Task for Pd (fcc): tune the share of Pd replaced by Ru until the volume per atom hits 14.11 Å³, within 0.07 Å³. All runs use PBEsol in Quantum ESPRESSO. We can run the calculations only at 0, 25, 50, 75 and 100 %.

We start at 0 % and get 14.61 Å³. At the extreme setting tried first, the value is too high, so only one direction is open. The next run takes 50 % and returns 13.93 Å³.

The runs at 0 % and 50 % enclose the target. At 25 %, between the two, we obtain 14.27 Å³. Neither 25 % nor 50 % gives a result within the tolerance of the target value, although 14.11 Å³ lies between them and the two settings are neighbours. 25 % is closer, at 14.27 Å³. Drawing a straight line between the two results, the target falls at about 37 %.